For BaLiAs (P-6m2), the aim is a mean nearest-neighbour distance of 2.860 Å, within 0.002 Å. The question is what pressure gets there, and PET-OMAD-S calculations in UPET answer it. Here the choice is restricted: a run can be set up at 0, 0.5, 1 and 1.5 GPa, but nowhere else.

At 0 GPa, the starting point, the result is 2.874 Å. The result so far is too high, and physics points the way: pressure usually brings the atoms closer together. Moving accordingly to 1 GPa gives 2.849 Å. The last two points, joined by a straight line, suggest about 0.56 GPa. Taking the nearest setting, 0.5 GPa, the result is 2.861 Å. Close enough: the search is complete.